Among 8 crystals of space group R-3m, we search for one with a basal-plane thermal expansion coefficient at 300 K of 11.27 ×10⁻⁶/K, within 0.30 ×10⁻⁶/K. Candidates are calculated one at a time with r2SCAN in VASP 6.6.1.

Each candidate's shear modulus, as obtained in earlier calculations, is given in the table.

| candidate | shear modulus (GPa) |
|---|---|
| MgHgO2 | 28.4 |
| Ir | 184.4 |
| ScInTe2 | 22.8 |
| CoPdO2 | 94.6 |
| GaSb | 32.0 |
| CoPtO2 | 115.6 |
| CaHgO2 | 16.0 |
| Rh | 128.2 |

Among crystals of space group R-3m, a higher shear modulus has mostly gone with a smaller basal-plane thermal expansion coefficient at 300 K in earlier results. The search uses this as a guide. The search begins with GaSb, at 8.34 ×10⁻⁶/K. The result is too low. Next is CaHgO2, whose shear modulus is lower (16.0 GPa), giving 11.34 ×10⁻⁶/K. This crystal satisfies the target within tolerance and is the one sought.